Which of 9 crystals that contain oxygen reaches a band gap of 3.243 eV within 0.200 eV? I address this with LDA calculations in CP2K, one candidate after another. From earlier calculations, I have the following values of mean nearest-neighbour distance for the candidates.

```
candidate  structure  mean nearest-neighbour distance (Å)
ZnAlInO4        Imma                                1.957
CO2           P3_121                                1.385
Sc2SeO2       I4/mmm                                2.247
Si2GeO6         C222                                1.615
Zr3GeO8        I-42m                                1.925
CdGeBr2O2       Pmm2                                2.165
AlCoO3           R-3                                1.846
TiGeO4        Pmn2_1                                1.883
MgZnO2          Pmmn                                2.101
```

In earlier results for crystals that contain oxygen, candidates with a larger mean nearest-neighbour distance mostly showed a smaller band gap. I choose the next candidate accordingly. For the first candidate, MgZnO2, the calculation gives 2.023 eV. With the result below the target, I move to Zr3GeO8, whose mean nearest-neighbour distance of 1.925 Å is smaller. The calculation gives 4.000 eV. A straight line through the last two results puts the target at a mean nearest-neighbour distance of about 1.992 Å. Of the remaining candidates, ZnAlInO4 (1.957 Å) comes closest and gives 2.186 eV. For a target of 3.243 eV, the results so far narrow the expected mean nearest-neighbour distance to the interval from 1.925 Å to 1.957 Å. None of the untried candidates lies within this interval, and the search therefore ends without a hit. The best result, obtained for Zr3GeO8, was 4.000 eV.